Tuning the maximum gap near the Fermi level of YAlO3 (P3m1) by share of O replaced by N

This search seeks the share of O replaced by N for which YAlO3 (P3m1) has a maximum gap near the Fermi level of 1.786 eV, with a tolerance of 0.020 eV. Each run is a PBE calculation performed in Quantum ESPRESSO. Within this study, a crystal can be evaluated at 0, 4.76, 8.33 and 16.67 % only.

The search begins at 4.76 %, where the result is 1.844 eV. As the result exceeds the target and its dependence on the setting is not yet known, a second point is taken at 16.67 %, which gives 0.909 eV.

The results at 4.76 % and 16.67 % enclose the target. The intermediate setting 8.33 % is therefore tried, with the result 1.742 eV. The settings 4.76 % and 8.33 % are neighbours, and the target of 1.786 eV lies between their results, but neither result is within the tolerance. The closer of the two is 8.33 %, with 1.742 eV. A linear interpolation between them reaches the target at about 6.8 %.

The runs described above are listed below in the order in which they were carried out.

| share replaced (%) | max. gap near the Fermi level (eV) |
|---|---|
| 4.76 | 1.844 |
| 16.67 | 0.909 |
| 8.33 | 1.742 |